# Locating a wanted band gap among crystals that contain scandium

Among 16 crystals that contain scandium, which one has a band gap of 1.6 eV to within 0.2 eV? I find out by calculating candidates one by one with r2SCAN, in the unnamed plane-wave code. Earlier calculations give the following values of volume per atom for the candidates.

| candidate | structure | volume per atom (Å³) |
|---|---|---|
| ScP2 | P6/mmm | 16.63 |
| Sc3AlBN5 | Cm | 10.49 |
| Sc3In2N5 | R-3m | 11.87 |
| ScPb2SbO6 | Amm2 | 13.55 |
| YScAlInO6 | R3 | 11.43 |
| LiScCo4Se8 | F-43m | 19.51 |
| Sc3Al3Ga2Ru | P-62m | 17.58 |
| ScInF6 | R-3 | 15.32 |
| Sc3Al3Ga2Ir | P-62m | 17.56 |
| LaScO3 | C2/m | 14.55 |
| KSc2TaO6 | P4mm | 12.78 |
| Sc5NiAg4 | P4/mmm | 19.05 |
| Sc8P3I3 | C2/m | 23.76 |
| ScN | P6_3/mmc | 13.39 |
| ScZrN2 | P4/mmm | 11.69 |
| Sc2Al2As3N | I4/mmm | 17.52 |

The choice is guided by a trend seen earlier for crystals that contain scandium. Where the volume per atom is larger, the band gap is mostly smaller.

Sc5NiAg4 comes first and gives 0.0 eV. To bring the value up I take ScP2, whose volume per atom of 16.63 Å³ is smaller. It yields 0.0 eV. Since the result lies below the target, I choose a candidate with a smaller volume per atom. It is ScPb2SbO6 (13.55 Å³), and the result is 1.7 eV. This crystal meets the target of 1.6 eV, so the search ends here.